# Matching a target band gap within crystals that contain nitrogen

We ask which of 9 crystals that contain nitrogen has a band gap of 2.329 eV, within 0.090 eV, and calculate the band gap one candidate at a time with LDA in Quantum ESPRESSO 7.5. A relaxation with PBE precedes these calculations and fixes the structures. The table lists the mean atomic mass of each candidate, which is already known.

```
candidate  structure  mean atomic mass (u)
Al4GaBN6        P3m1                 22.71
TiNbCN           R3m                 41.70
YAl3N4          P3m1                 28.23
Ta3N5           Cmcm                 76.61
NbRu2N2          R3m                 64.61
GaIn2As2N       P3m1                 77.20
TaNbN2         P-6m2                 75.47
Al3InN4         P3m1                 31.47
NaFeN         P6_3mc                 30.95
```

Among crystals that contain nitrogen, a higher mean atomic mass mostly goes with a smaller band gap, according to earlier results. The search uses this to pick the next candidate.

The first candidate is NaFeN, and its band gap comes out as 0.274 eV. Since the value lies below the target, we choose a lower mean atomic mass and calculate Al4GaBN6 (22.71 u), which gives 3.466 eV. A linear estimate from the last two results suggests a mean atomic mass of about 25.65 u. Among those left, YAl3N4 is nearest, at 28.23 u. Its result is 2.289 eV. With this result the search finds its crystal and stops after three runs.